Te (P3_121): setting the density by way of the pressure

Here the task is to find which pressure gives Te (P3_121) a density of 6.94 g/cm³, within 0.04 g/cm³, and vdW-DF-C09 calculations in SIESTA do the work. We're limited here, because the only settings available for a run are 0, 1.5, 3, 4.5 and 6 GPa.

Our opening run at 0 GPa yields 6.56 g/cm³.

The value so far is too low, and since pressure raises the density, the next setting to try is 1.5 GPa, which gives 6.77 g/cm³.

Following a straight line through the last two results lands us near 2.7 GPa. Running at the closest setting, 3 GPa, we get 6.96 g/cm³.

That is close enough, and with three runs made the search is finished.